The aim is to find the share of Se replaced by S at which the lattice parameter a of MoSe2 (single layer) reaches 3.292 Å, to within 0.004 Å. Calculations with GFN1-xTB in tblite are used for this. The choice of setting is confined to 0, 33.3, 66.7, 83.3 and 100 %.

First run: 3.281 Å at 100 %. The first run used a setting at one end of the available range, and its value was too low. Only settings on one side therefore remain, and the next is 83.3 %, which gives 3.292 Å. That is close enough to 3.292 Å, and the search finishes here.